The target is a mean nearest-neighbour distance of 2.461 Å for AlNi (CsCl type), with a tolerance of 0.002 Å. The setting varied is pressure, and each point is calculated with PBEsol in VASP. Only 0, 2, 4 and 8 GPa can be used as settings for the runs.

Starting from 0 GPa gives 2.479 Å. The current value is too high. It is known that pressure usually brings the atoms closer together. Accordingly, 2 GPa comes next and yields 2.470 Å. A straight line through the two latest results crosses the target at roughly 4.0 GPa. With 4 GPa as the nearest available setting, the run gives 2.461 Å. The tolerance is met, and the search concludes.